Target defect formation energy within barium vacancies

The search covers 16 barium vacancies. Its aim is a defect formation energy of 9.6 eV, within 0.3 eV. Each step is one calculation with MACE-MPA-0 in MACE.

The table below lists one value per candidate. That value is the outward shift of the neighbours, taken from earlier calculations.

```json
[
  {"candidate": "BaSnO3", "crystal structure": "cubic perovskite", "defect": "Ba vacancy, cell of 39 atoms", "mean outward shift of neighbours (Å)": 0.129},
  {"candidate": "Ba2TaSnO6", "crystal structure": "P4/mmm", "defect": "Ba vacancy (site 2 of 3), cell of 39 atoms", "mean outward shift of neighbours (Å)": 0.029},
  {"candidate": "Ba2HfTiO6", "crystal structure": "Amm2", "defect": "Ba vacancy, cell of 29 atoms", "mean outward shift of neighbours (Å)": 0.070},
  {"candidate": "Ba2MgReO6", "crystal structure": "Fm-3m", "defect": "Ba vacancy, cell of 29 atoms", "mean outward shift of neighbours (Å)": 0.040},
  {"candidate": "BaZrO3", "crystal structure": "cubic perovskite", "defect": "Ba vacancy, cell of 39 atoms", "mean outward shift of neighbours (Å)": 0.134},
  {"candidate": "BaSrTiO4", "crystal structure": "I4mm", "defect": "Ba vacancy, cell of 34 atoms", "mean outward shift of neighbours (Å)": 0.095},
  {"candidate": "BaSrCl4", "crystal structure": "P4/mmm", "defect": "Ba vacancy, cell of 23 atoms", "mean outward shift of neighbours (Å)": 0.265},
  {"candidate": "Ba2TiSnO6", "crystal structure": "Fm-3m", "defect": "Ba vacancy, cell of 29 atoms", "mean outward shift of neighbours (Å)": 0.049},
  {"candidate": "Ba2NaOsO6", "crystal structure": "Fm-3m", "defect": "Ba vacancy, cell of 29 atoms", "mean outward shift of neighbours (Å)": 0.068},
  {"candidate": "BaLi2Si", "crystal structure": "Pmmn", "defect": "Ba vacancy, cell of 31 atoms", "mean outward shift of neighbours (Å)": -0.028},
  {"candidate": "Ba5SrO6", "crystal structure": "C2/m", "defect": "Ba vacancy (site 1 of 3), cell of 23 atoms", "mean outward shift of neighbours (Å)": 0.257},
  {"candidate": "BaTiO3", "crystal structure": "P4mm", "defect": "Ba vacancy, cell of 29 atoms", "mean outward shift of neighbours (Å)": 0.059},
  {"candidate": "BaI2", "crystal structure": "P-62m", "defect": "Ba vacancy (site 2 of 2), cell of 26 atoms", "mean outward shift of neighbours (Å)": 0.192},
  {"candidate": "BaSrPt2As2", "crystal structure": "P-3m1", "defect": "Ba vacancy, cell of 23 atoms", "mean outward shift of neighbours (Å)": -0.005},
  {"candidate": "BaPdF4", "crystal structure": "I4/mcm", "defect": "Ba vacancy, cell of 23 atoms", "mean outward shift of neighbours (Å)": 0.216},
  {"candidate": "Ba2CuTeO2", "crystal structure": "P4/mmm", "defect": "Ba vacancy, cell of 23 atoms", "mean outward shift of neighbours (Å)": 0.136}
]
```

Among barium vacancies, a larger outward shift of the neighbours mostly goes with a higher defect formation energy. This rule comes from earlier results. It is used to pick the next candidate.

First, the Ba vacancy in Ba2TiSnO6 is calculated. It gives 8.0 eV. This is below the target. The next candidate should have a larger outward shift of the neighbours. The choice is the Ba vacancy in BaSnO3 (0.129 Å), which gives 7.8 eV. The result for the Ba vacancy in BaSnO3 moved away from the target. This runs against the rule of thumb. So the outward shift of the neighbours is not all that counts. The search goes on. A result that is too low calls for a larger outward shift of the neighbours. The candidate the Ba vacancy in BaI2 has 0.192 Å. It yields 5.6 eV. The calculation for the Ba vacancy in BaI2 did not bring the target closer. Clearly the outward shift of the neighbours does not decide alone. The search continues. A result that is too low calls for a larger outward shift of the neighbours. The candidate the Ba vacancy in BaSrCl4 has 0.265 Å. It yields 9.4 eV. This result meets the target of 9.6 eV. The search ends with this crystal.